## Finding a target maximum zone-centre phonon frequency without LO shift among crystals that contain aluminium

The goal is a crystal with a maximum zone-centre phonon frequency without LO shift of 356.0 cm⁻¹. A deviation of up to 10.0 cm⁻¹ is accepted. There are 13 crystals that contain aluminium to choose from. We calculate them one by one with PBE+D3(BJ) in CP2K.

For each candidate, the bulk modulus is known from earlier work. The table collects these results.

| candidate | structure | bulk modulus (GPa) |
|---|---|---|
| AlP | zinc blende | 87 |
| Al5As3P2 | R3m | 78 |
| Al2GaAsN2 | P3m1 | 118 |
| AlInSbN | P3m1 | 69 |
| Al2AsP | Pmn2_1 | 80 |
| AlInBi2 | P-4m2 | 39 |
| AlInAs2 | P-4m2 | 63 |
| Al3As2P | P3m1 | 77 |
| LaAlTe3 | P3m1 | 31 |
| GaAlN2 | P-4m2 | 188 |
| Al2PN | P-4m2 | 122 |
| AlPTe2S2 | C2 | 15 |
| Al4AsP3 | Amm2 | 84 |

Earlier work on crystals that contain aluminium shows a trend. A higher bulk modulus mostly comes with a higher maximum zone-centre phonon frequency without LO shift. The next candidate is chosen with this in mind.

The first candidate is AlP. Its maximum zone-centre phonon frequency without LO shift comes out at 445.1 cm⁻¹. The value exceeds the target. A lower bulk modulus is called for. AlInAs2 has 63 GPa and gives 350.7 cm⁻¹. The crystal matches the target within the tolerance. The search ends.